A density of 9.973 g/cm³, within 0.010 g/cm³, is targeted for NiCu3Ru (I4mm) by varying the biaxial strain in the (110) plane. All runs were made in VASP with r2SCAN. It should be kept in mind that calculations are possible at -2.4, -1.6, -0.8 and 0 % and at no other settings.

A first calculation was made at -2.4 %, giving 10.072 g/cm³. The value so far is too high. Since stretching a crystal usually lowers its density, the next run uses -0.8 %, which gives 9.944 g/cm³. The target is bracketed by -2.4 % and -0.8 %. At -1.6 %, which lies between them, 10.007 g/cm³ is obtained. No available setting reaches the target of 9.973 g/cm³ within tolerance. It is bracketed by the neighbouring settings -1.6 % and -0.8 %, of which -0.8 % is closer, with 9.944 g/cm³. From a straight line between the two results, the target would be met at about -1.17 %.